The question here is at which share of Al replaced by Ga the electron affinity of AlTe (single layer) reaches 3.207 eV, within 0.040 eV. Calculations with r2SCAN in VASP are used to answer it. Only the settings 0, 25, 50, 75 and 100 % can be used for the calculations.

We start at 50 %, which gives 3.523 eV. The result is too high. To see which way to move, a second run is made at 100 %, giving 3.935 eV. The straight line through the last two points crosses the target at about 12 %. Running at 0 %, the closest available setting, gives 3.196 eV. That result is close enough to 3.207 eV, and the search stops.